Goal: find the biaxial strain in the (111) plane at which CdTe (rock salt) has a strain normal to the plane of −0.60 %, give or take 0.10 %. Method: PET-MAD-S 1.6 in UPET. For this check, the available settings are -1.5, -0.75, +0.75 and +1.5 %, so the answer has to come from one of those.

At −0.75 % the result is 0.64 %.

A crystal that is stretched in a plane usually gets thinner across it. Given that the value is too high, +1.5 % is the sensible next setting, and it gives −1.18 %.

Drawing a straight line through the last two results puts the target near +0.78 %. I ran the nearest setting, +0.75 %, and got −0.57 %.

Close enough to the target of −0.60 %. Done after three runs.